Using VASP 6.6.1 with PBEsol, we search for the share of P replaced by As at which the lattice parameter a of AlIn5P6 (Pmm2) comes to 4.2184 Å within 0.0070 Å. Runs are only possible at the following settings: 0, 33.3, 66.7, 83.3 and 100 %.

At 100 %, the starting point, the result is 4.2555 Å. With the first run already at an end of the range and its value too high, there was just one direction left to go. Moving that way to 66.7 % gave 4.2017 Å. A linear estimate through the two most recent results points to about 77 %. At 83.3 %, the nearest setting available, we get 4.2230 Å. With the result inside the tolerance around the target of 4.2184 Å, the search is complete.